**Target lattice parameter a of TaNbAs2P2 (Cm) and the corresponding share of P replaced by Sb**

A lattice parameter a of 9.82 Å, within 0.04 Å, was sought for TaNbAs2P2 (Cm) by varying the share of P replaced by Sb. All runs were performed with PBEsol in VASP 6.6.1. Only the values 0, 25, 50, 75 and 100 % can be sampled in the calculations.

A first run was made at 0 % and gave 9.10 Å. With the first run placed at the end of the range and its value found to be too low, the settings on one side were excluded. The calculation at 25 % followed and gave 9.27 Å. The direction proved correct but the step too small, and a further run at 50 % gave 9.45 Å. Continuing in the same direction, a run was made at 100 %, which yielded 9.83 Å. This result is within the tolerance, so the search was concluded.